This search uses PW91 in VASP 6.6.1 to find out at which biaxial strain in its plane the electron affinity of CdCl2 (single layer) comes to 4.28 eV, within 0.01 eV. The available settings are limited to -1, 0, +1 and +2 %.

At 0 %, the first result is 4.21 eV.

This is too low, and the right direction is not yet known. At +1 %, the second run gives 4.28 eV.

That is within tolerance of the target, so the search stops here after two runs.